**Setting biaxial strain in the (0001) plane to reach a given mean nearest-neighbour distance in Zn2SiSnO6 (R3)**

The biaxial strain in the (0001) plane giving Zn2SiSnO6 (R3) a mean nearest-neighbour distance of 1.8920 Å (within 0.0006 Å) is sought. Each run uses rigid-ion Morse in LAMMPS 22 Jul 2025. Runs are available only at 0, +0.8, +1.6 and +2.4 %.

Run 1, at +1.6 %: 1.9020 Å. Because stretching a crystal usually moves its atoms apart, a value that is too high calls for a step toward 0 %. Run at 0 %: 1.8922 Å. This is within the tolerance around the target of 1.8920 Å, so the search ends here after two runs.